Using PBE in the unnamed plane-wave code, we calculate the Debye temperature of 9 crystals that contain molybdenum one at a time until one reaches 512 K, within 20 K.

Previous calculations supply the mean nearest-neighbour distance for all candidates, which the table shows.

| candidate | structure | mean nearest-neighbour distance (Å) |
|---|---|---|
| K2IrMoO6 | P4/mmm | 2.11 |
| WMo | CsCl type | 2.75 |
| WMo2Sn6 | C222 | 2.91 |
| TiMoN2 | P6_3/mmc | 2.15 |
| MoN | NiAs type | 2.18 |
| ZrMoN2 | R-3m | 2.23 |
| NbMo3C2N2 | P3m1 | 2.18 |
| Mo3Si | Pm-3n | 2.53 |
| NbMo | Cmmm | 2.78 |

Among crystals that contain molybdenum, a larger mean nearest-neighbour distance mostly goes with a lower Debye temperature, according to earlier results. This guides our next pick. For ZrMoN2, our first candidate, the Debye temperature is 570 K. Too high. A larger mean nearest-neighbour distance should help, so we try WMo (2.75 Å) and get 400 K. Too low. A smaller mean nearest-neighbour distance should help, so we try Mo3Si (2.53 Å) and get 517 K. This is the crystal we are looking for, so the search stops here.